### Searching among crystals of space group P4/mmm that contain sulfur for a chosen Young's modulus

We go through 14 crystals of space group P4/mmm that contain sulfur one at a time, computing the Young's modulus with PBEsol in GPAW, until one lands within 4.0 GPa of 117.5 GPa.

For each candidate, the formation energy is already known from earlier calculations. The table collects these values.

\begin{tabular}{lr}
\hline
candidate & formation energy (eV/atom) \\
\hline
TaSF2 & -2.003 \\
CaHfSO2 & -2.682 \\
GaCuS2 & -0.388 \\
Ge2SeS & -0.259 \\
AlPbS2F & -1.406 \\
BaTiSO2 & -2.451 \\
MgPbS2 & -0.868 \\
CaYAsS & -1.852 \\
SrMgS2 & -1.669 \\
Pb2SeS & -0.532 \\
PbSnS2 & -0.505 \\
Ge4Se3S & -0.256 \\
CdSnS2 & -0.490 \\
BaAlS2F & -2.083 \\
\hline
\end{tabular}

Earlier results for crystals of space group P4/mmm that contain sulfur show that those with a higher formation energy mostly have a lower Young's modulus. This guides the choice of candidates.

The calculation for TaSF2, our first pick, gives 127.2 GPa. Too high. We pick SrMgS2 with a higher formation energy of -1.669 eV/atom and obtain 96.0 GPa. From the last two results, a straight line places the target at a formation energy of about -1.899 eV/atom. CaYAsS, with -1.852 eV/atom, lies closest and yields 120.1 GPa. The result meets the target of 117.5 GPa, so this crystal is the answer.